## Crystals of space group Pmn2_1 screened by Debye temperature

Which of 10 crystals of space group Pmn2_1 has a Debye temperature of 571.77 K, within 10.00 K? We calculate the Debye temperature with MACE-MPA-0 in MACE, one candidate at a time.

Each candidate is listed with its mean atomic mass, which is known beforehand.

```
candidate	mean atomic mass (u)
Ga6CoIr	83.7
NiRuSi2	54.0
InBAsP	57.9
OsAsP	98.7
PtIrGe2	133.1
NbCo2MoSi2	60.5
Mn2SiB	37.2
CsRbPb2Br6	111.2
CdBi2O6	69.6
In2PCl	74.0
```

We can use a trend from earlier results for crystals of space group Pmn2_1: those with a higher mean atomic mass mostly show a lower Debye temperature.

1. The first candidate is CdBi2O6, and its Debye temperature comes out as 326.98 K.
2. The value is too low. Mn2SiB, whose mean atomic mass is lower at 37.2 u, comes next and gives 575.02 K.

This matches the target of 571.77 K within the tolerance, so this crystal is the one we were looking for, found after two runs.